**Searching crystals of 5 elements for a target band gap**

Which of 15 crystals of 5 elements has a band gap of 1.733 eV, within 0.200 eV? The band gap is determined for one candidate at a time with VASP 6.6.1 using r2SCAN. The geometries entering these calculations stem from an earlier relaxation with PBE.

Listed below is the known mean atomic mass of each candidate crystal.

```
candidate,mean atomic mass (u)
Ta2PtWSi2Ge2 (Pm),117.8
BaCaYSbO6 (F-43m),48.4
KNaTaNbO6 (Pmm2),43.2
Li2ZrAlBO6 (R3m),21.7
Sc3ZrHf2FeTe2 (Amm2),99.3
KLiTaNbO6 (R3),41.6
CaZrTiPbO6 (F-43m),48.2
NbVZnCdO7 (P1),39.4
Al2In2Sb2PN (P3m1),71.5
CsKINO8 (I-4m2),36.7
LaYAlGaO6 (R3),42.1
SrCaHfRuO6 (F-43m),50.3
Al2Ga2InAs2P3 (Cm),55.1
Na2AlInSi4O12 (C2),24.6
Zr2HfTi4NbSi8 (Pmm2),54.4
```

Earlier results for crystals of 5 elements show that those with a higher mean atomic mass mostly have a smaller band gap, and this trend guided the choice of candidates.

Calculated first, CaZrTiPbO6 has a band gap of 2.918 eV. Too high a result leads next to Al2Ga2InAs2P3, whose mean atomic mass of 55.1 u is higher, and the calculation gives 1.740 eV. The crystal thus satisfies the requirement, and the search concluded after two runs.